A target effective electron mass among crystals of space group C2

This search looks for a crystal with an effective electron mass of 0.721 mₑ, within 0.070 mₑ, among 12 crystals of space group C2. The effective electron mass is calculated with r2SCAN in VASP 6.6.1, one candidate at a time. Earlier calculations provide the starting data. The table lists the minimum direct gap for each candidate.

| candidate | minimum direct gap (eV) |
|---|---|
| Sc6GaInN8 | 1.36 |
| LaScSi2O7 | 5.44 |
| Si3SnO8 | 4.25 |
| SnC3O8 | 3.64 |
| Si3Ge2SnN8 | 3.00 |
| ScIn3Bi2N6 | 0.79 |
| SiS2 | 2.84 |
| MgBe3Ge4P8 | 1.44 |
| HfSnTe2Se2 | 0.72 |
| HfWO5 | 2.87 |
| Si5Ge7 | 1.20 |
| Li4ZrCO6 | 4.95 |

For crystals of space group C2, earlier results show a trend. Where the minimum direct gap is larger, the effective electron mass is mostly larger. The choice of candidates follows this trend.

The search begins with HfSnTe2Se2, which gives an effective electron mass of 0.541 mₑ. The value is too low. Si5Ge7 is calculated next, because its minimum direct gap of 1.20 eV is larger. The result is 0.180 mₑ. For Si5Ge7, the value went the wrong way. The minimum direct gap alone does not determine the result. The search goes on. Since the value is too low, the next crystal needs a larger minimum direct gap. SiS2 has a minimum direct gap of 2.84 eV. Its calculated value is 0.639 mₑ. The linear estimate through the last two points is a minimum direct gap of about 3.13 eV. No remaining candidate matches it exactly. Si3Ge2SnN8 is nearest, at 3.00 eV, and gives 0.316 mₑ. The result for Si3Ge2SnN8 moved away from the target, against the rule of thumb. So the minimum direct gap is not all that counts. The search continues. Since the value is too low, the next crystal needs a larger minimum direct gap. SnC3O8 has a minimum direct gap of 3.64 eV. Its calculated value is 0.712 mₑ. Its result matches the target of 0.721 mₑ within the tolerance. This crystal is the one sought.